The aim is to find the share of Cd replaced by Ca at which CdO (rock salt) has a Debye temperature of 458.68 K, to within 20.00 K. The runs use PET-OMAD-S in UPET 0.3.1. Only the settings 0, 25, 50, 75 and 100 % are available, so the search is limited to these values.

At 75 %, the first result is 540.17 K.

That is too high. One run does not show which way to go, so a second run follows at 100 %. It gives 650.24 K.

The linear estimate from the last two runs puts the target near 56 %. We run at 50 %, the closest setting available, and get 464.54 K.

This meets the target of 458.68 K within the tolerance. The search is complete.